The task: among 15 crystals that contain aluminium, find one with a bulk modulus of 174 GPa, within 3 GPa. Each candidate takes an HSE06 calculation in the unnamed plane-wave code, run one after another.

Earlier calculations give the volume per atom of each candidate:

```
candidate    structure  volume per atom (Å³)
Zr3Al3Cu2Pt      P-62m                  17.0
TiAl5Co         P4/mmm                  15.0
AlCo2Ge2         P-3m1                  13.0
ZrHfAl4          F-43m                  17.4
Al10WMo           P321                  15.2
ScAlN2           P-4m2                  12.3
NbAlCu2         P4/mmm                  14.0
Al4Ni3Ru        P4/mmm                  12.1
TiAl10W           P312                  15.6
Zr3Al3NiCu2      P-62m                  16.3
Al3Pt5            Cmmm                  14.5
Al3Cu2Ru        P4/mmm                  13.2
NbAl5Ir2        I4/mmm                  14.8
Ta2Al3Ir      P6_3/mmc                  15.2
Al3Rh         P6_3/mmc                  15.1
```

Among crystals that contain aluminium, a larger volume per atom mostly goes with a lower bulk modulus, according to earlier results. This helps us choose. Candidate one is Zr3Al3NiCu2, and its bulk modulus is 133 GPa. Too low. We pick a crystal with a smaller volume per atom, NbAlCu2 (14.0 Å³), and get 147 GPa. The result is below the target, so we move to a smaller volume per atom. The crystal ScAlN2, at 12.3 Å³, gives 175 GPa. This crystal meets the target within the tolerance, and the search ends after three runs.